Tuning the minimum direct gap of Ga3InSe3S (P3m1) by adjusting the biaxial strain in the (0001) plane

Calculations with PBE+D3(BJ), run in GPAW, are used to find the biaxial strain in the (0001) plane that brings the minimum direct gap of Ga3InSe3S (P3m1) to 0.585 eV, allowing 0.030 eV either way. The choice is limited, as the calculations can be carried out only at -1.6, -0.8, 0, +0.8 and +1.6 %.

The first run, at 0 %, gives 0.739 eV. Too high, then. Since one result says nothing about the direction of change, a further run follows at -0.8 %, producing 0.901 eV.

On a straight line through the last two points, the target falls at about +0.76 %. The closest setting we can use is +0.8 %, and it yields 0.590 eV. This falls within the tolerance of the target, and the search ends after three runs.